# Adjusting the thickness of a film with (010) faces to reach a set net spin moment per atom in FeCo (Cmmm)

The thickness of a film with (010) faces at which the net spin moment per atom of FeCo (Cmmm) attains 2.189 μB, within 0.006 μB, was located by means of PBEsol calculations in GPAW. Runs are available at 4, 8, 11.9 and 15.9 Å and at no other settings.

The first calculation, at 15.9 Å, gave 2.179 μB.

An extreme setting was used for the first run, and its value fell short of the target. The remaining candidates therefore all lay to one side of it. Moving to 11.9 Å gave 2.193 μB. The result is within the tolerance, and no further runs were needed. In total the search took two runs.